Using VASP at the PBE level, we searched for the pressure giving KScHf2O6 (Amm2) a minimum direct gap of 3.634 eV, within 0.005 eV. We can carry out calculations at 0, 2.5, 5, 7.5 and 10 GPa, and at no other settings.

At 0 GPa the result is 3.608 eV. Starting from an extreme setting gave a value below the target. That leaves only the settings on one side, and 2.5 GPa comes next, at 3.633 eV. That is within the tolerance of the target, so the search stops here.